## Results of the elastic constant C11 search over crystals of space group P-6m2

Here is the search for an elastic constant C11 of 247.94 GPa, within 20.00 GPa, among 11 crystals of space group P-6m2. Each candidate was calculated in turn with PET-OMat-S in UPET 0.3.1.

I have listed the mean nearest-neighbour distance for every candidate below, as known from earlier calculations.

| candidate | mean nearest-neighbour distance (Å) |
|---|---|
| Fe7Si4 | 2.32 |
| Al2Ni7Sn2 | 2.42 |
| Nb3AlN4 | 2.19 |
| Al9CdCoMo | 2.61 |
| Co2SbP | 2.39 |
| NiCu6Pt | 2.56 |
| Rb3BrCl2 | 3.39 |
| Cu2PdSn | 2.52 |
| TiNbC2 | 2.25 |
| SiC | 1.77 |
| Cu4Te3Se | 2.68 |

The guide here was a trend from earlier results for crystals of space group P-6m2, in which a larger mean nearest-neighbour distance mostly comes with a lower elastic constant C11. First up was Cu4Te3Se, with a result of 83.75 GPa. To bring the value up, I chose Fe7Si4, with a smaller mean nearest-neighbour distance of 2.32 Å, and it gave 302.62 GPa. A straight line through the last two results puts the target at a mean nearest-neighbour distance of about 2.41 Å. Of the candidates left, Al2Ni7Sn2 comes nearest (2.42 Å), and it gave 237.84 GPa. This one fits, and the search ended after three runs.